## The density of CuAgS (Cmcm) as a function of the biaxial strain in the (100) plane

The question here is at which biaxial strain in the (100) plane the density of CuAgS (Cmcm) comes to 6.373 g/cm³, to within 0.007 g/cm³. Calculations with PBEsol in Quantum ESPRESSO are used to find it. For this question, results are available only for 0, +0.75, +1.5 and +2.25 %.

We start with +2.25 % and obtain 6.267 g/cm³. The result is too low. Physics helps with the next choice here: stretching a crystal usually lowers its density. Following this, we move to +0.75 %, which gives 6.370 g/cm³. That lies close enough to the target of 6.373 g/cm³, and the search is complete after two runs.